The thickness of a film with (110) faces at which BP (zinc blende) reaches a given surface energy

To find the thickness of a film with (110) faces at which BP (zinc blende) has a surface energy of 1.272 J/m² (within 0.003 J/m²), calculations were run with SevenNet-0 using SevenNet 0.13.0. Within this data set, results can only be looked up at 4.8, 9.6, 14.4 and 19.2 Å.

The first setting tried is 4.8 Å, and the result is 1.427 J/m².

The search started at one end of the available settings. That first value is too high, so the remaining candidates all lie on one side, and 9.6 Å comes next. Its result is 1.271 J/m². This is within the tolerance, and the search ends after two runs.